The task is to find which of 12 crystals of space group P2_1/c has a band gap of 2.1 eV, to within 0.1 eV. We work through the candidates one by one. The calculations use PBE in VASP 6.6.1.

The table below gives the known mean atomic mass of every candidate.

| candidate | mean atomic mass (u) |
|---|---|
| KSb | 80.43 |
| K3GaSe3 | 60.56 |
| LuScAl2O6 | 36.99 |
| SnPTe3 | 106.50 |
| CaBHO3 | 16.65 |
| ZnSiN2 | 30.37 |
| NbAlO4 | 30.65 |
| NbNO | 40.97 |
| SrMgTe4 | 103.72 |
| RuAs4 | 80.15 |
| CuTe2Br | 99.66 |
| MgBeS4 | 26.93 |

I used a trend from earlier results for crystals of space group P2_1/c. In these, a higher mean atomic mass mostly comes with a smaller band gap. The search begins with LuScAl2O6. Its band gap is 3.1 eV. Since the result is too high, we look for a higher mean atomic mass. K3GaSe3 has 60.56 u. Its result is 2.1 eV. This is within the tolerance. So this crystal is the one, found after two runs.